**Finding the biaxial strain in the (001) plane that gives MgZn2 (cubic Laves) its target mean nearest-neighbour distance**

For MgZn2 (cubic Laves), we are looking for the biaxial strain in the (001) plane that gives a mean nearest-neighbour distance of 2.703 Å within 0.005 Å. Each run is a PBEsol calculation in VASP. For now, the set of settings we can run is limited to -3, -2, -1 and 0 %.

First up is the run at -1 %, which gives 2.687 Å.

So far the result is too low. Since stretching a crystal usually moves its atoms apart, we moved to 0 % next, and that gave 2.713 Å. This search finds no suitable setting. The results for -1 % and 0 %, which are neighbours, enclose 2.703 Å without either falling inside the tolerance. 0 % gets closest, with 2.713 Å, and a linear interpolation suggests about -0.4 % would be needed.